Using SIESTA with LDA, we calculate the ionisation energy of 13 films with (001) faces that contain oxygen, one at a time, until one reaches 5.503 eV within 0.090 eV. All structures had been relaxed with PBE before these calculations. Earlier calculations provide the following band gaps for the candidates.

```
candidate      crystal structure    film  band gap (eV)
FeSiO3(001)                 C2/c   5.0 Å            0.3
YNbO4(001)                  P2/c   8.0 Å            3.5
Ag2SO4(001)                 Fddd   6.1 Å            1.7
ZrSiO4(001)               I4_1/a   8.0 Å            3.9
GeO2(001)                 rutile   4.4 Å            0.3
Ga2Ge2O7(001)               C2/c   4.6 Å            2.6
ScAlO3(001)                 Pnma   5.0 Å            3.2
HfGeO4(001)               I4_1/a   5.3 Å            3.1
SrMoO4(001)               I4_1/a  12.2 Å            3.5
Ba2MnO3(001)                C2/c  19.0 Å            0.6
NbNO(001)                 P2_1/c  10.3 Å            1.5
CaSnO3(001)                 Pnma   5.6 Å            1.8
Al4SiO8(001)                C2/m  14.8 Å            2.4
```

Earlier results for films with (001) faces that contain oxygen show that those with a larger band gap mostly have a higher ionisation energy, which guides our choice among them. We start with ScAlO3(001), which gives 6.251 eV. To bring the value down, the search moves to a smaller band gap and takes Ga2Ge2O7(001) (2.6 eV), which gives 7.079 eV. The result for Ga2Ge2O7(001) breaks the rule of thumb, a reminder that the band gap is not the only factor. The search continues. To bring the value down, the search moves to a smaller band gap and takes NbNO(001) (1.5 eV), which gives 6.956 eV. The value is above the target. The next candidate should have a smaller band gap. FeSiO3(001) has 0.3 eV, and it gives 5.504 eV. This is the crystal we were after, which completes the search.